**A target degree of spin polarisation near the Fermi level among crystals of the CsCl type**

The target is a degree of spin polarisation near the Fermi level of 74 %, within 2 %, and the candidates are 10 crystals of the CsCl type. Calculations with r2SCAN in VASP 6.6.1 are run for one of them at a time. Before these calculations, the structures had been relaxed with a different method, PBE. The table below lists the known mean atomic mass of each candidate.

```json
[
  {"candidate": "CoPd", "mean atomic mass (u)": 82.68},
  {"candidate": "CoGe", "mean atomic mass (u)": 65.78},
  {"candidate": "FeNi", "mean atomic mass (u)": 57.27},
  {"candidate": "CoPt", "mean atomic mass (u)": 127.01},
  {"candidate": "TiCo", "mean atomic mass (u)": 53.40},
  {"candidate": "SmCd", "mean atomic mass (u)": 131.38},
  {"candidate": "CuRh", "mean atomic mass (u)": 83.23},
  {"candidate": "CoRh", "mean atomic mass (u)": 80.92},
  {"candidate": "MnNi", "mean atomic mass (u)": 56.82},
  {"candidate": "FeRu", "mean atomic mass (u)": 78.46}
]
```

In earlier results for crystals of the CsCl type, the mean atomic mass and the degree of spin polarisation near the Fermi level mostly rise together: a higher mean atomic mass tends to come with a higher degree of spin polarisation near the Fermi level. This informs which candidate we take.

The search begins with CoPd, whose degree of spin polarisation near the Fermi level turns out to be 77 %.

That is too high, so we turn to a crystal with a lower mean atomic mass: FeRu, whose mean atomic mass is 78.46 u. It gives 64 %.

That is too low, so we turn to a crystal with a higher mean atomic mass: CoRh, whose mean atomic mass is 80.92 u. It gives 75 %.

This crystal satisfies the requirement, and we can stop after three runs.